Which of these 16 crystals of space group C2/m has an effective hole mass of 1.68 mₑ, to within 0.08 mₑ? To find out, we calculate the effective hole mass for one candidate at a time, using r2SCAN in VASP. The table below lists the band gap of each candidate, known from earlier calculations.

| candidate | band gap (eV) |
|---|---|
| Li2ScBiS4 | 1.87 |
| LiGaSiO4 | 4.37 |
| Sr6Si2SO | 0.92 |
| Zr2Al2O7 | 4.11 |
| Sc2Al2GaN5 | 1.63 |
| Zr2HfSiO8 | 3.05 |
| KTl2Bi3S6 | 1.14 |
| ZrHf2GeO8 | 2.95 |
| HfTiPt2S8 | 0.49 |
| RbAuI3 | 0.84 |
| YSc2InN4 | 1.33 |
| La2ScAlO6 | 4.49 |
| Li2ScAsS4 | 1.81 |
| Tl2CO3 | 2.85 |
| Li2ScSbS4 | 1.32 |
| HfSiGe2O8 | 3.13 |

Let us use what is already known about crystals of space group C2/m. For these crystals, earlier results show that a larger band gap mostly comes with a larger effective hole mass, and this helps us decide which candidate to try.

To begin, we calculate Li2ScBiS4 and obtain an effective hole mass of 0.69 mₑ.

Since the value is too low, a crystal with a larger band gap is chosen next. This is Zr2Al2O7, with 4.11 eV, and it gives 1.65 mₑ.

This lies close enough to 1.68 mₑ, so the search ends with this crystal after two runs.